## Finding the biaxial strain in the (001) plane that gives ZrHfO4 (P-4m2) a chosen in-plane stress

Here the biaxial strain in the (001) plane serves as the setting to be tuned. The goal is an in-plane stress of 8.61 GPa for ZrHfO4 (P-4m2), within 1.00 GPa, as calculated with r2SCAN in GPAW. The search is restricted to -1.6, -0.8, +0.8 and +1.6 %, since runs are possible at these settings alone.

The search begins at +0.8 %, which gives 4.67 GPa. The value obtained so far was too low. It is known that more stretching needs more tensile stress. The next run therefore used +1.6 %, on the side this points to. It gave 9.10 GPa. This value is within the tolerance. The search ends after two runs. The setting for exactly 8.61 GPa, interpolated between the runs, is about +1.512 %.